Finding the thickness of a film with (111) faces at which the mean nearest-neighbour distance of Ta (bcc) is 2.700 Å, within 0.007 Å, took several PET-OMat-S calculations in UPET, which I describe below. I should add that I can only run the calculations at 4.7, 7.6, 10.4 and 13.3 Å and at nothing in between.

To begin with I tried 4.7 Å, which gave 2.624 Å. Since the starting run sat at the extreme end of the range and its result was already too low, the search could only move the other way. I tried 10.4 Å next and got 2.739 Å.

The results at 4.7 Å and 10.4 Å lie on either side of the target, so I ran 7.6 Å, which sits between them. It came out at 2.698 Å. Since this lies within the tolerance, the search was complete after three runs.